The task is to find the biaxial strain in the (001) plane that brings the volume per atom of In5Sb3N2 (I-4m2) to 26.725 Å³, within 0.020 Å³. Each run is a calculation with PET-OMat-S in UPET 0.3.1. Only the settings -0.8, 0, +0.8 and +1.6 % are available for the calculations.

Start with a run at 0 %. This gives 26.887 Å³. The value so far is too high. We know that stretching a crystal usually gives it more volume. This tells us which side to search. The next setting is -0.8 %, and it gives 26.715 Å³. The value matches the target within the tolerance. The search is complete after two runs.